# Searching crystals that contain oxygen for a target band gap

Among 12 crystals that contain oxygen, the crystal with a band gap of 3.48 eV, within 0.10 eV, was searched for by calculating candidates individually with HSE06@PBE in GPAW 26.7.0. Structural relaxation had been performed separately, using r2SCAN, before the properties were calculated.

The mean atomic mass of every candidate is known in advance and is given in the following table.

| candidate | mean atomic mass (u) |
|---|---|
| LuYAl2O6 (P2_1/c) | 41 |
| SrCa2P2O8 (R-3m) | 28 |
| Y2O3 (Pbcn) | 45 |
| Sr2CaWO6 (I4/m) | 50 |
| HfSnPb2O6 (P4mm) | 81 |
| ZrSi2GeO8 (Imm2) | 29 |
| NaNbO3 (R3m) | 33 |
| Zr5HfSi2O16 (I-4m2) | 39 |
| CaSnO3 (R-3) | 41 |
| Zr2HfPb3O9 (P3m1) | 75 |
| MoPb2O5 (C2/m) | 74 |
| La2AlBiO6 (P-6m2) | 61 |

The selection relied on a trend seen in earlier results for crystals that contain oxygen, in which a higher mean atomic mass usually accompanies a smaller band gap.

1. We began with ZrSi2GeO8, for which the band gap was calculated to be 4.65 eV.
2. To lower the value, a candidate with a higher mean atomic mass was selected. Y2O3, with 45 u, gave 6.17 eV.
3. Contrary to the rule of thumb, the value for Y2O3 lies further from the target, so the mean atomic mass is not all that matters. The search was continued. To lower the value, a candidate with a higher mean atomic mass was selected. HfSnPb2O6, with 81 u, gave 3.54 eV.

As the value lies within the tolerance, this is the crystal sought, found after three runs.